We determine the biaxial strain in the (001) plane at which Ti2SiGe (C2/m) has a minimum optical phonon frequency of 28.5 cm⁻¹. The tolerance is 2.0 cm⁻¹. Calculations use PBE as implemented in CP2K 2026.2. Calculations are available only at -1, 0, +1 and +2 %.

Our first run uses 0 % and returns 37.6 cm⁻¹.

This value is too high. One run does not show the direction, so we try +2 %. It gives 17.2 cm⁻¹.

We draw a straight line through the last two results. It reaches the target at about +0.9 %. At +1 %, the nearest option, we obtain 28.7 cm⁻¹.

With this result inside the tolerance, the search stops.